This entry seeks the share of Y replaced by Bi at which YCuO2 (R-3m) has a lattice parameter c of 17.2459 Å. A deviation of 0.0200 Å is accepted. The runs use PBEsol in GPAW. The permitted settings are 0, 33.3, 66.7 and 100 %. Runs at other settings are not possible.

Run one is at 100 %. It gives 17.2994 Å. The opening run used the extreme setting at one end. Its value lay above the target. The remaining candidates all lie on one side of it. Of these, 33.3 % comes next. It yields 17.1592 Å.

A linear estimate from the last two runs puts the target near 75 %. The run is made at 66.7 %, the closest setting. The result is 17.2500 Å. This lies within the tolerance, and the search ends.